Runs with rev-vdW-DF2 in CP2K 2026.2 were used to locate the pressure at which the mean nearest-neighbour distance of NiRu3 (Pmmm) equals 2.5671 Å to within 0.0010 Å. Runs are restricted to the following settings: 0, 2.5, 5 and 7.5 GPa.

The first run, at 0 GPa, gives 2.5749 Å. So far the value is too high. The next setting follows from the fact that pressure usually brings the atoms closer together, which points to 5 GPa. Its result is 2.5607 Å. From the last two runs, a linear estimate lands at about 2.7 GPa. At 2.5 GPa, the closest setting available, the result is 2.5676 Å. This is close enough to 2.5671 Å, and the search ends after three runs.

All runs mentioned so far are collected below in the order they were run.

```
pressure (GPa)  mean nearest-neighbour distance (Å)
0                                            2.5749
5                                            2.5607
2.5                                          2.5676
```